The aim here is to find the biaxial strain in the (0001) plane at which the maximum zone-centre phonon frequency without LO shift of Sc2InN3 (P-3m1) comes to 618 cm⁻¹, within 3 cm⁻¹. Each step is a PET-MAD-S 1.6 calculation run in UPET. Since calculations could be done at -2.4, -1.2, 0, +1.2 and +2.4 % only, the question must be answered among these values.

We begin at -2.4 % and obtain 683 cm⁻¹. Starting from the end of the range gave a value that was too high. That leaves settings on one side only. With 0 % the result is 652 cm⁻¹. The linear estimate from the last two runs is about +2.6 %. The nearest setting we can use is +2.4 %, giving 619 cm⁻¹. That is close enough to 618 cm⁻¹, and the search stops after three runs.

For reference, the table below gathers all the runs, in the order in which they were made.

\begin{tabular}{lr}
\hline
strain (\%) & max. phonon at Γ, no LO shift (cm⁻¹) \\
\hline
-2.4 & 683 \\
0 & 652 \\
2.4 & 619 \\
\hline
\end{tabular}